Search over pressure for TaAlGe2O6 (Fm-3m). Target change in volume per atom: −3.13 % within 0.10 %. Each run is a PBE calculation in SIESTA. Calculations can be done for 2, 4, 6 and 8 GPa and for no other settings.

Starting point: 4 GPa. Result: −2.08 %. This is too high. One run does not show which way to go, so a second run is made at 8 GPa. It gives −4.05 %. The last two points on a straight line give about 6.1 GPa for the target. The run goes to 6 GPa, the nearest option, and gives −3.08 %. This is close enough. The search is complete after three runs.